To establish the biaxial strain in the (001) plane that gives MgZn2O3 (Imm2) a strain normal to the plane of −2.560 %, within 0.300 %, a series of LDA calculations is run in SIESTA. Calculations are available only at -1.6, -0.8, +0.8 and +1.6 %.

A first calculation at +0.8 % yields −1.310 %.

A crystal that is stretched in a plane usually gets thinner across it, as is known. As the value so far is too high, the search continues with +1.6 %, which produces −2.703 %. The value is thus close enough to the target of −2.560 %, and the search concludes.